For AlIn2BSb4 (Pmm2), we seek the share of Sb replaced by As that brings the volume per atom to 24.5 Å³, allowing a deviation of 0.2 Å³. The values come from MACE calculations with MACE-MPA-0. Calculations are available at 0, 12.5, 62.5, 87.5 and 100 % and at no other settings.

A first calculation is made at 12.5 % and returns 28.9 Å³. The value exceeds the target, but one run alone does not reveal which way the setting should change. A second run at 87.5 % gives 24.5 Å³. This lies within the tolerance of the target, and the search ends after two runs.